# NaCl (rock salt): ionisation energy against thickness of a film with (001) faces

Runs with r2SCAN in VASP 6.6.1 are used to find the thickness of a film with (001) faces at which NaCl (rock salt) reaches an ionisation energy of 7.18 eV. A deviation of up to 0.01 eV is accepted. The runs are limited to 5.6, 8.4, 11.2 and 14 Å.

The first run, at 11.2 Å, gives 7.05 eV. This lies below the target. A second run at 8.4 Å should show which way to go. It yields 7.06 eV. Not far enough yet. Continuing in the same direction to 5.6 Å gives 7.18 eV. The result lies within the tolerance. No further runs are needed.